Searching crystals of space group R3m for a target volume per atom

Among 14 crystals of space group R3m, the workflow searches for one with a volume per atom of 8.879 Å³ within 0.800 Å³. The volume per atom is obtained from TM calculations in VASP, one candidate at a time. The candidates are listed below together with their mean atomic mass, which does not need to be calculated.

```
candidate  mean atomic mass (u)
Al2AsP                    39.96
KNbO3                     36.00
AlCdBiTe                 118.99
ZnTe                      96.49
In2O3                     55.53
Ga2AsP                    61.34
MgTe                      75.95
Ti7NbC4                   39.67
Hf2InC                   120.95
Ti7TaC4                   47.01
BiSb                     165.37
Al2O3                     20.39
ZnBeTe2                   82.40
Ti7VC4                    36.17
```

Earlier results for crystals of space group R3m show that those with a higher mean atomic mass mostly have a larger volume per atom. The next candidate is chosen with this in mind.

The first candidate is ZnTe, with a calculated volume per atom of 27.840 Å³. Since the value is too high, a candidate with a lower mean atomic mass is chosen next. This is KNbO3, whose mean atomic mass is 36.00 u, and its result is 13.084 Å³. The result is above the target. The search therefore moves to a crystal with a lower mean atomic mass, Al2O3 (20.39 u), which gives 9.071 Å³. The search is complete after three runs, because this crystal matches the target within the tolerance.